Of 13 crystals of space group Fm-3m, one is sought whose formation energy comes to −1.510 eV/atom, within 0.100 eV/atom. Each candidate is calculated in turn with PBE in SIESTA. The mean nearest-neighbour distance of each candidate is known from earlier calculations and is listed below.

```
candidate   mean nearest-neighbour distance (Å)
FeCo8Se8                                   2.31
NbFe3                                      2.56
SrCaTi2O6                                  2.12
Zn3Au                                      2.70
Sr2CaMoO6                                  2.16
Sr2ZrPbO6                                  2.26
ZrNbCl6                                    2.44
BaCaZr2O6                                  2.27
Sr2MgBiO6                                  2.23
Cs2AlInCl6                                 2.72
Sr2CuWO6                                   2.13
Ti6AlTlN2                                  2.26
Ba2NbAlO6                                  2.17
```

The search is guided by a trend seen in earlier results for crystals of space group Fm-3m: where the mean nearest-neighbour distance is larger, the formation energy is mostly higher as well.

The first candidate is Sr2CaMoO6, with a formation energy of −2.821 eV/atom.

The value is too low. With a larger mean nearest-neighbour distance of 2.44 Å, ZrNbCl6 is next and gives −1.541 eV/atom.

This is the crystal that was looked for, and the search stops here.